Question: which of 12 crystals that contain sulfur has a band gap of 1.346 eV, within 0.100 eV? The band gap is calculated for one candidate at a time with evGW@r2SCAN in VASP. All geometries come from an earlier relaxation with r2SCAN. Known values of mean atomic mass for all candidates are given in the following table.

```
candidate          mean atomic mass (u)
MgZnS2 (R3m)                      38.45
AlAgS2 (P6_3/mmc)                 49.74
ZrSnS4 (P-4m2)                    56.36
LiAlS2 (P6_3/mmc)                 24.51
PbS (rock salt)                  119.63
MgCdSeS (Pmm2)                    61.94
HgPbS2 (P-4m2)                   117.98
LaNbS4 (I4_1/a)                   60.01
AlCuS2 (P6_3/mmc)                 38.66
PbS (zinc blende)                119.63
CdCu2SiS4 (I-4)                   49.48
Ag6AsPS8 (Pm)                     63.10
```

Earlier results for crystals that contain sulfur show that those with a higher mean atomic mass mostly have a smaller band gap. This guides the choice of candidates.

1. A first calculation for ZrSnS4 returns 2.100 eV.
2. That is too high, so a crystal with a higher mean atomic mass is next: Ag6AsPS8, with a mean atomic mass of 63.10 u. It gives 2.077 eV.
3. Next, HgPbS2, picked for its higher mean atomic mass of 117.98 u because the last value was too high. It returns 1.401 eV.

Target of 1.346 eV met. This crystal is the one the search was after.